Out of 12 point defects in crystals that contain carbon, I wanted one whose substitution energy came to 1.2 eV within 0.2 eV. I ran LDA calculations in Quantum ESPRESSO 7.5, one candidate after another. For each candidate, the change in volume per atom from earlier calculations is shown in the table.

```
candidate  crystal structure                      defect  change in volume (%)
HfC                rock salt   B-doped, cell of 32 atoms                 0.593
MoSiC2                  P3m1  As-doped, cell of 32 atoms                 2.925
HfTiC2                  R-3m  Ag-doped, cell of 28 atoms                 1.084
TaNbCN                   R3m  Cl-doped, cell of 28 atoms                 3.147
Ge3C                     R3m  Al-doped, cell of 28 atoms                -1.114
SiC                      R3m   N-doped, cell of 40 atoms                -0.496
Nb4CN3                  Cmm2  Se-doped, cell of 32 atoms                 3.635
Al3InC3                P-6m2  Pb-doped, cell of 28 atoms                 0.416
ZrVC2                 P4/mmm   B-doped, cell of 32 atoms                 0.534
Ti4AlInC2              P-6m2  Zn-doped, cell of 32 atoms                -0.087
NbCrAlC               P6_3mc  Ge-doped, cell of 32 atoms                 3.871
Ta2CN                   Pmma   O-doped, cell of 32 atoms                -0.094
```

Among point defects in crystals that contain carbon, earlier results showed change in volume per atom and substitution energy mostly rising together: a larger change in volume per atom usually meant a higher substitution energy. This guided the choice.

1. The first candidate was Pb-doped Al3InC3, and its substitution energy came out as 0.6 eV.
2. That was too low, so I took a crystal with a larger change in volume per atom next: Ag-doped HfTiC2, with a change in volume per atom of 1.084 %. It gave 7.0 eV.
3. Joining the last two results with a straight line gave about 0.479 % for the change in volume per atom needed. I picked B-doped ZrVC2 (0.534 %), the nearest one left, and got -0.1 eV.
4. A straight line through the last two results put the target at a change in volume per atom of about 0.635 %. Of the crystals left, B-doped HfC came nearest (0.593 %), and it gave 1.3 eV.

With this crystal inside the tolerance, the search was complete after four runs.